Using VASP and HSE06, we look for the thickness of a film with (11-20) faces at which the calculated minimum direct gap of Cd4Te2SeS (R3m) equals 1.966 eV, allowing a deviation of 0.040 eV. The structures entering these calculations come from an earlier relaxation with r2SCAN. The set of possible settings is fixed: runs can be made at 4.4, 6.6, 8.8 and 11 Å, but not at any other value.

At 8.8 Å, where we start, the calculation gives 2.182 eV. The value lies above the target. Since one run does not show the direction, we try 4.4 Å next, which gives 2.807 eV. The direction was wrong, so we move to the other side, to 11 Å. The result is 1.982 eV. The value 1.982 eV at 11 Å meets the target, so we stop here, having made three runs.